## A search among films with (11-20) faces for a specified surface energy

The aim is to find, among 10 films with (11-20) faces, a crystal whose surface energy is 2.6 J/m² to within 0.1 J/m². Candidates are calculated one after another using PBEsol in VASP 6.6.1. The mean nearest-neighbour distance of each candidate is known from earlier calculations and is listed below.

```
candidate,crystal structure,film,mean nearest-neighbour distance (Å)
Mg5TeS4(11-20),R-3m,5.7 Å,2.561
AlN(11-20),wurtzite,4.7 Å,1.826
In2SbP(11-20),P3m1,4.4 Å,2.562
AuPd2Sn2(11-20),P3m1,4.4 Å,2.719
In3Sb2As(11-20),P3m1,9.0 Å,2.720
LiCoO2(11-20),R-3m,7.0 Å,1.896
BaSrI2F2(11-20),R-3m,4.3 Å,2.810
Mg2AsCl(11-20),R3m,4.4 Å,2.459
CoNiPt(11-20),P3m1,3.9 Å,2.381
Al3NiCu(11-20),P-3m1,6.1 Å,2.412
```

In earlier results for films with (11-20) faces, the mean nearest-neighbour distance and the surface energy mostly move in opposite directions, so that a larger mean nearest-neighbour distance tends to accompany a lower surface energy. This informs the choice of candidate. For the first candidate, Mg2AsCl(11-20), the surface energy comes out as 0.3 J/m². The value lies below the target. Moving to a smaller mean nearest-neighbour distance, the next choice is AlN(11-20) (mean nearest-neighbour distance: 1.826 Å), with the result 2.5 J/m². With this result inside the tolerance, the crystal is identified and the search stops.